**The band gap of crystals that contain nitrogen and the search for a given value**

I searched 10 crystals that contain nitrogen for a band gap of 2.5 eV, allowing 0.1 eV. The calculations were made with RPBE in GPAW 26.7.0, one candidate after another. The structures were not relaxed in these calculations but had been relaxed with PBEsol before. For all candidates the mean atomic mass was already available, as follows:

\begin{tabular}{lr}
\hline
candidate & mean atomic mass (u) \\
\hline
AlGaInN3 (P3m1) & 42.26 \\
HfTi3C2N2 (Pmm2) & 46.77 \\
Sr2ZnN2 (I4/mmm) & 53.73 \\
Nb4C3N2 (C2/m) & 48.41 \\
Hf2Mo2CN (Cmmm) & 95.82 \\
SiGeN2O (Cm) & 28.95 \\
AlGa2P2N (Imm2) & 40.40 \\
GaAlN2 (P3m1) & 31.18 \\
Nb2AlN3 (P-6m2) & 42.47 \\
YScGa2N4 (P3m1) & 41.17 \\
\hline
\end{tabular}

The search was guided by a trend seen in earlier results for crystals that contain nitrogen, namely that a higher mean atomic mass mostly comes with a smaller band gap.

The first candidate was HfTi3C2N2, for which the band gap came out as 0.0 eV. To bring the value up, the next crystal needed a lower mean atomic mass. I took GaAlN2 (P3m1), with 31.18 u, and the result was 3.0 eV. As the value was too high, I moved to AlGa2P2N, whose mean atomic mass of 40.40 u is higher. It gave 0.5 eV. I regret that the search ended without finding a crystal that meets the requirement. By the rule that guided it and by the results obtained, the mean atomic mass of the wanted crystal should fall between 31.18 u and 40.40 u. No untried candidate lies in that interval. Of all the crystals computed, GaAlN2 (P3m1) came closest, with 3.0 eV.